The task: find one of 14 crystals that contain oxygen whose effective electron mass is 0.94 mₑ, within 0.05 mₑ. We calculate candidates one by one with HSE06 in VASP 6.6.1.

Here is the band gap of each candidate, as known from earlier calculations.

| candidate | structure | band gap (eV) |
|---|---|---|
| MgTiO3 | R3c | 5.169 |
| La2MgGeO6 | R-3 | 6.140 |
| SrCaTi2O6 | I-42m | 3.657 |
| SrCaO2 | R-3m | 4.936 |
| BaO2 | I4/mmm | 3.797 |
| AlIn3O4 | Amm2 | 2.262 |
| Na2BiSbO4 | C2 | 2.210 |
| Na2InH4ClO4 | P4/nmm | 5.194 |
| YVO4 | I4_1/amd | 4.557 |
| Ca6SiGeO2 | Fm-3m | 0.494 |
| SrO | rock salt | 4.771 |
| TeO2 | P4_12_12 | 4.168 |
| CaIn2O4 | spinel | 3.565 |
| Si2N2O | Cmc2_1 | 6.618 |

Earlier data on crystals that contain oxygen show a trend. Those with a larger band gap mostly also have a larger effective electron mass. We let this trend guide the search. First we calculate SrCaTi2O6. We get 0.74 mₑ. We need a higher value, so we move to a larger band gap. TeO2 has 4.168 eV and gives 0.94 mₑ. This crystal fits the target of 0.94 mₑ. We end the search here.